The question is which of 12 crystals that contain copper has a formation energy of −0.4980 eV/atom, within 0.0200 eV/atom. The formation energy is calculated with r2SCAN in GPAW, one candidate at a time. Earlier calculations have already provided the mean nearest-neighbour distance of every candidate, summarised in the table that follows.

| candidate | structure | mean nearest-neighbour distance (Å) |
|---|---|---|
| TaCu5 | P6_322 | 2.57 |
| Al3Cu3Ir2 | P3m1 | 2.47 |
| Cu2AgPSe4 | I-42m | 2.35 |
| Cu2O | Fd-3m | 1.82 |
| AlCuTeS | P-4 | 2.41 |
| Al2Cu | CdI2 type | 2.56 |
| CuAgGeS3 | Cm | 2.28 |
| ZnCuSe2 | R3m | 2.40 |
| Hf3Cu4As2 | P-62m | 2.53 |
| AlCu | WC type | 2.58 |
| CaCu5 | P6/mmm | 2.56 |
| InCuO | P4_322 | 2.00 |

Earlier results for crystals that contain copper point to a tendency for the formation energy to be higher when the mean nearest-neighbour distance is larger, and the search makes use of this.

The first candidate is AlCu, with a calculated formation energy of −0.1404 eV/atom. That is too high, so a crystal with a smaller mean nearest-neighbour distance is chosen next: Cu2AgPSe4, whose mean nearest-neighbour distance is 2.35 Å. It gives −0.1912 eV/atom. Since the result lies above the target, the next candidate should have a smaller mean nearest-neighbour distance. The crystal InCuO, with 2.00 Å, gives −0.4901 eV/atom. This meets the target of −0.4980 eV/atom within the tolerance, so this crystal is the match, after three runs.